**Search over biaxial strain in the plane normal to [001] for a target width of the top valence band in MoSe2 (2H-MoS2 type)**

The task is to find the biaxial strain in the plane normal to [001] at which the width of the top valence band of MoSe2 (2H-MoS2 type) reaches 1.11 eV, within 0.02 eV, using PBE+D3(BJ) calculations in the unnamed code. The available settings were limited to -3.43, 0, +1.12 and +2.08 %.

With the setting at +1.12 %, the first result is 1.41 eV. Since the value is above the target and a single run gives no direction, a second run follows at 0 %, giving 1.39 eV. Since the value moved toward the target without reaching it, the setting is pushed on to -3.43 %. The result is 1.10 eV. This is within the tolerance, and the search ends after three runs.

In the table below, the runs described so far are listed in the order in which they were carried out.

```json
[
  {"strain (%)": 1.12, "top valence band width (eV)": 1.41},
  {"strain (%)": 0, "top valence band width (eV)": 1.39},
  {"strain (%)": -3.43, "top valence band width (eV)": 1.10}
]
```